A scan over the isotropic strain to reach a wanted shortest interatomic distance for BeO (wurtzite)

This search asks which isotropic strain gives BeO (wurtzite) a shortest interatomic distance of 1.66 Å, within 0.01 Å. The calculations are done with r2SCAN in the unnamed code. Runs can be done at -2.21, -0.91, 0, +2.78 and +3.99 %, but not at any setting in between or beyond.

A first calculation at 0 % yields 1.64 Å. Physics helps here: stretching the lattice lengthens the bonds. As the current value is too low, we move to +2.78 %. The result is 1.69 Å. The target of 1.66 Å sits between the results of two neighbouring settings, 0 % and +2.78 %, but neither result is close enough. 0 % is the nearer of the two, with 1.64 Å. Joining the two results with a straight line gives an estimate of about +1.11 %.